**Strain along [0001] under uniaxial stress needed for a target volume per atom in Zr3CrN4 (R-3m)**

Goal: find the strain along [0001] under uniaxial stress at which Zr3CrN4 (R-3m) has a volume per atom of 11.126 Å³, within 0.010 Å³. We use PBEsol calculations in VASP. The data set covers 0, +1.5, +3 and +4.5 % and no other settings.

The first run, at 0 %, gives 10.907 Å³. The last value was too low. It is known that stretching a crystal usually gives it more volume. The next run therefore uses +1.5 %, and the result is 10.979 Å³. A linear estimate from the last two runs gives about +4.6 %. We run at the nearest setting, +4.5 %, and get 11.127 Å³. This matches the target of 11.126 Å³ within the tolerance. The search stops after three runs.